Search over biaxial strain in the (0001) plane for AlCuTe2 (P3m1). Target in-plane stress: -1.21 GPa ± 0.10 GPa. Method PBEsol, program VASP. The grid of settings is fixed at -1, -0.5, +0.5 and +1 %, so every run has to use one of these.

At +1 % the result is 1.05 GPa.

Current result: too high. Because more stretching needs more tensile stress, +0.5 % is the setting to try next. The run gives 0.53 GPa.

Drawing a line through the last two results gives about -1.17 %. At -1 % the result is -1.14 GPa.

Close enough to the target of -1.21 GPa. Search finished.